Which biaxial strain in the (0001) plane gives MoTe2 (P6_3/mmc) a mean nearest-neighbour distance of 2.711 Å, to within 0.001 Å? Calculations with r2SCAN+rVV10 in VASP are used to find out. Consider only -3, -2, -1 and 0 %, since runs at any other setting are not possible here.

The run at 0 % returns 2.724 Å. The current result is too high. It is known that stretching a crystal usually moves its atoms apart. The search therefore moves to −1 %, which gives 2.717 Å. The line through the two most recent results meets the target at roughly −1.9 %. Rounded to an available setting, this is −2 %, giving 2.711 Å. The result is within the tolerance of the target value, so no further run is needed. The search took three runs.

The complete sequence of runs is summarized below.

| strain (%) | mean nearest-neighbour distance (Å) |
|---|---|
| 0 | 2.724 |
| −1 | 2.717 |
| −2 | 2.711 |